**Finding the isotropic strain that gives BaF2 (fluorite) a wanted shortest interatomic distance**

Question: at what isotropic strain is the shortest interatomic distance of BaF2 (fluorite) equal to 2.675 Å, within 0.007 Å? Method: PBEsol calculations with the unnamed plane-wave code. Keep in mind that runs can be done at -2.75, 0, +0.85 and +2.24 % and nowhere in between.

The first run, at 0 %, gives 2.658 Å. The current value is too low. Since stretching the lattice lengthens the bonds, we choose +0.85 %, and the result is 2.680 Å. This is within the tolerance, so the search stops here.